Finding the number of layers that sets the band gap of PtS2 (CdI2 type)

We look for the number of layers that brings the band gap of PtS2 (CdI2 type) to 0.77 eV. A deviation of 0.08 eV is allowed. The method is LDA, in PySCF 2.15.1. Relaxation of the structures was done earlier, with PBE+D3(BJ). The available settings are 1, 2, 3 and 5 layers, and no others.

We begin at 1 layer and get 1.75 eV. Run one used an end setting and came out too high. That leaves settings on one side only. Next is 3 layers, which gives 0.50 eV. The target lies between the results at 1 layer and 3 layers. So the next run is at 2 layers, between them. It gives 0.73 eV. This is within the tolerance of the target value. We stop here after three runs.

The table gives every run from above, in the order of calculation.

| layers | band gap (eV) |
|---|---|
| 1 | 1.75 |
| 3 | 0.50 |
| 2 | 0.73 |